The search covers 12 crystals that contain cadmium, with a target effective hole mass of 2.68 mₑ and a tolerance of 0.05 mₑ. The effective hole mass of one candidate at a time is calculated with r2SCAN in Quantum ESPRESSO. The crystal structures had been relaxed beforehand with PBEsol.

The band gap of each candidate is known from earlier calculations and is listed below.

| candidate | band gap (eV) |
|---|---|
| CdS (zinc blende) | 1.44 |
| CaZn2Cd3S6 (P3m1) | 1.87 |
| MgCdHgS3 (P3m1) | 1.02 |
| CdS (wurtzite) | 1.52 |
| CdF2 (fluorite) | 3.63 |
| CdZnS2 (P-4m2) | 1.89 |
| MgZn2Cd3S6 (P3m1) | 1.88 |
| CdCO3 (R-3c) | 3.25 |
| MgCd2S3 (P3m1) | 1.97 |
| CaZn2CdO4 (Amm2) | 1.22 |
| CaCd2P2 (P-3m1) | 1.29 |
| ZnCd2S3 (P3m1) | 1.63 |

As a guide, earlier data on crystals that contain cadmium show that the effective hole mass is mostly larger for those whose band gap is larger.

The calculation for CaZn2CdO4, chosen first, gives an effective hole mass of 0.74 mₑ.

Since the value falls short of the target, a crystal with a larger band gap is chosen next. This is CdCO3, at 3.25 eV, which gives 1.66 mₑ.

The value lies below the target, so CdF2, whose band gap is larger at 3.63 eV, is calculated next. It gives 2.71 mₑ.

This matches the target within the tolerance, so this crystal is the one sought.